This search goes through 11 single layers looking for an ionisation energy of 5.6 eV, within 0.1 eV. We run LDA in Quantum ESPRESSO on one candidate at a time. The crystal structures were relaxed beforehand with r2SCAN.

Earlier calculations already give the band gap of each candidate, listed below.

```
candidate  band gap (eV)
In2SeS               1.5
Pt2SnTe6             0.3
B2SbN                0.2
AlGaTe2              1.3
Sb2AsPSe8            0.5
BiBrO                2.3
NbS2Br2              1.6
GeP                  1.5
Zn3CdBr8             3.2
TiS3                 0.2
Pt2SnS6              1.4
```

In earlier results for single layers, those with a larger band gap have tended to show a higher ionisation energy, and we use that to choose the next candidate.

The search opens with Zn3CdBr8. Its ionisation energy is 7.2 eV. That is too high, so we moved to a crystal with a smaller band gap: In2SeS, at 1.5 eV. It gives 6.3 eV. To bring the value down to the target, we chose a crystal with a smaller band gap, namely Sb2AsPSe8 at 0.5 eV. The result is 5.5 eV. That matches the target of 5.6 eV, so this crystal is our answer and the search is done.